We look for a crystal among 14 crystals of space group P4/mmm whose mean nearest-neighbour distance is 2.770 Å, to within 0.030 Å. Each candidate is calculated in turn with r2SCAN, using the unnamed code.

The mean atomic mass of each candidate is already known and is listed in the following table.

```
candidate   mean atomic mass (u)
ZrAg                        99.5
Nb3In                       98.4
Ta2Al5Cu                    70.0
Sr2NbFeO6                   42.0
Al3Mo                       44.2
Mg2AgAu                     88.4
InSb                       118.3
VAg3                        93.6
Sn2AsP                      85.8
Al2CuPt3                   117.1
GaNi5P                      56.3
NaSc2CuTe4                  85.9
ScHfCu2                     87.6
Al3PtRu2                    79.7
```

Among crystals of space group P4/mmm, a higher mean atomic mass has mostly gone together with a larger mean nearest-neighbour distance in earlier results. The search uses this as a guide. We start with Nb3In, which gives 2.873 Å. Since the value is too high, the next candidate is Mg2AgAu, with a lower mean atomic mass of 88.4 u. Its result is 2.843 Å. From a linear estimate through the last two results, the target lies near a mean atomic mass of 64.1 u. The closest remaining candidate is Ta2Al5Cu, at 70.0 u, which gives 2.690 Å. A straight line through the last two results places the target at a mean atomic mass of about 79.6 u. The closest remaining candidate is Al3PtRu2 (79.7 u), which gives 2.566 Å. For Al3PtRu2 the value moved the wrong way, which shows that the mean atomic mass is not the only factor. The search continues from here. To bring the value up, we go to a higher mean atomic mass. The candidate ScHfCu2, at 87.6 u, gives 2.776 Å. This is the crystal that was looked for, so the search ends here.